The band gap of CsI (rock salt) should come to 5.07 eV, within 0.01 eV. I searched for the biaxial strain in the (001) plane that does this, using HSE06 in VASP 6.6.1. Before these runs, the structures were relaxed with a different method, PBEsol. We can only run it at -3, -1.5, 0, +1.5 and +3 %.

At 0 %, the result was 5.02 eV. That is too low. One run doesn't tell which way to go, so I ran a second one at +3 %. It gave 4.86 eV. A linear estimate from the last two runs puts the target near -0.9 %. I used -1.5 %, the closest setting available. The result was 5.07 eV. So -1.5 % does it, with 5.07 eV. In total I needed three runs.